Here the task is to find which biaxial strain in the (001) plane gives In4TeSe2S (Fmm2) a density of 5.644 g/cm³, within 0.010 g/cm³, and r2SCAN calculations in VASP do the work. What we have to work with is a fixed set of settings, namely -3, -2, -1 and 0 %.

Beginning at -3 %, the result is 5.733 g/cm³. What we have so far is too high. Physics helps here: stretching a crystal usually lowers its density. Following that, the next setting is -2 %, and it gives 5.671 g/cm³. That moved the right way but not far enough, so we go further, to 0 %, and get 5.542 g/cm³. Now we know the target sits between -2 % and 0 %, so we try -1 %, which lies between them, and get 5.608 g/cm³. So -2 % and -1 % sit next to each other in the list of settings, and the target, 5.644 g/cm³, falls between their results, yet neither is close enough. The best we can do is -2 %, which gives 5.671 g/cm³. Drawing a straight line between the two results, the target would be reached at about -1.6 %.